We seek, among 12 films with (110) faces, a crystal with a work function of 2.99 eV to within 0.10 eV. Each candidate is calculated in turn with AM05, using SIESTA.

The mean nearest-neighbour distance of each candidate is already known from earlier calculations and is listed in the following table.

| candidate | crystal structure | film | mean nearest-neighbour distance (Å) |
|---|---|---|---|
| TiFe(110) | – | 12 Å, Fe at the surface | 2.474 |
| Li2HfPd4Sn(110) | – | 9 Å, Hf at the surface | 2.631 |
| La2MgCd(110) | – | 11 Å, Mg at the surface | 3.294 |
| Li2ZnPd4Sn(110) | – | 9 Å, Zn at the surface | 2.566 |
| LiPd2Sn(110) | – | 9 Å, Sn at the surface | 2.627 |
| NiSi(110) | P2_13 | 9.6 Å | 2.300 |
| Li3Ag(110) | Fm-3m | 6.8 Å | 2.688 |
| LaCd(110) | – | 11 Å, Cd at the surface | 3.266 |
| NiRu(110) | P4/mmm | 10.9 Å | 2.500 |
| InCoCuAu(110) | F-43m | 4.3 Å | 2.586 |
| NaBi(110) | P4/mmm | 9.6 Å | 3.281 |
| InP(110) | – | 8 Å, In at the surface | 2.626 |

Earlier results for films with (110) faces show that those with a larger mean nearest-neighbour distance mostly have a smaller work function. This guides the choice among the candidates.

Taking NiRu(110) as the first candidate, we obtain a work function of 4.67 eV. As the last result is too high, we move to LaCd(110), whose mean nearest-neighbour distance is larger at 3.266 Å, and obtain 2.20 eV. To raise the result, a crystal with a smaller mean nearest-neighbour distance is chosen, namely Li3Ag(110) at 2.688 Å, and it yields 2.96 eV. This is the crystal that was sought, and the search ends here.